Searching crystals of three elements for a wanted formation energy

The question is which of 14 crystals of three elements has a formation energy of -2.94 eV/atom, within 0.10 eV/atom. It is answered by calculating the formation energy of the candidates one by one, with HSE06 in VASP. Before the search is started, the known values of mean nearest-neighbour distance for the candidates are listed, taken from earlier calculations.

\begin{tabular}{lrr}
\hline
candidate & structure & mean nearest-neighbour distance (Å) \\
\hline
TiIrAs & half-Heusler & 2.543 \\
Ba3Se2S & Immm & 3.253 \\
CsCdF3 & cubic perovskite & 2.446 \\
MgVSe2 & C2/m & 2.689 \\
GaCuS2 & I-42d & 2.298 \\
CdSnP2 & I-42d & 2.532 \\
MgPb2S3 & Immm & 2.744 \\
TlPbBr3 & Pnma & 3.110 \\
Al2TeS2 & I4\_1md & 2.335 \\
MgGeSb2 & I-42d & 2.692 \\
SrTiO3 & I4/mcm & 2.100 \\
BaSnO3 & cubic perovskite & 2.233 \\
InPF6 & R-3 & 1.796 \\
Sc2CdO4 & R3m & 2.093 \\
\hline
\end{tabular}

Earlier results for crystals of three elements show that those with a larger mean nearest-neighbour distance mostly have a higher formation energy. This is used to guide the choice of the next candidate.

The first candidate is BaSnO3, for which a formation energy of -2.30 eV/atom is obtained. A smaller mean nearest-neighbour distance should bring the value down, so Sc2CdO4 is chosen, with 2.093 Å. Its result is -2.89 eV/atom. The crystal that was sought has thus been found.